The question here is at which biaxial strain in the (0001) plane the volume per atom of SnSeS (P3m1) reaches 24.14 Å³, within 0.02 Å³, and calculations with PBE+D3(BJ) in ABINIT 10.8.3 are used to answer it. Runs are possible at no settings other than -0.5, 0, +0.5 and +1 %, so the question can be answered only to within the spacing of this set.

Starting at 0 %, one obtains 24.03 Å³. It is known that stretching a crystal usually gives it more volume. With the current value too low, this fixes the side on which the search must continue, and the run with +0.5 % returned 24.15 Å³. This meets the target 24.14 Å³ within the tolerance, which concludes the search after two runs. Interpolating between the runs, one would reach exactly 24.14 Å³ at about +0.458 %.